A band gap of 5.6 eV, within 0.2 eV, is sought among 9 crystals of space group R3m that contain chlorine. For this purpose, the candidates are calculated individually with GPAW 26.7.0 at the HSE06@PBE level. The structures used here were obtained from a previous relaxation with PBE. The candidates are listed below together with their mean atomic masses, which are known in advance.

```
candidate     mean atomic mass (u)
InTlGeI3Cl3                  97.65
CsTlPtBr3Cl3                 97.60
CsLiBrCl                     63.80
Rb2PtBr3Cl3                  79.12
Cs2PtBr3Cl3                  89.66
Cs2PtI3Cl3                  105.33
Na3LiBrCl3                   32.77
CsRbPtBr3Cl3                 84.39
NaAuBrCl                     83.83
```

The choice of the next candidate was guided by earlier results for crystals of space group R3m that contain chlorine, according to which the band gap mostly falls as the mean atomic mass rises.

The search is started with Cs2PtBr3Cl3, which gives 2.9 eV.

As the value falls short of the target, a candidate with a lower mean atomic mass is chosen, namely CsLiBrCl (63.80 u), which yields 5.3 eV.

With the result below the target, Na3LiBrCl3 is selected next for its lower mean atomic mass of 32.77 u. This yields 5.7 eV.

As this value lies within the tolerance of the target, the search among the crystals was concluded with this candidate.